For HfNb2Pb3O9 (Cmmm), the biaxial strain in the (100) plane is sought at which the volume per atom equals 13.23 Å³ to within 0.02 Å³. Each run uses LDA in VASP. Calculations are available only at -1, 0, +1 and +2 %.

We start at 0 %, which gives 13.12 Å³.

So far the value is too low. The next setting, +1 %, is chosen on the side indicated by the fact that stretching a crystal usually gives it more volume, and it gives 13.22 Å³. This run is within the tolerance, and the search concludes after two runs.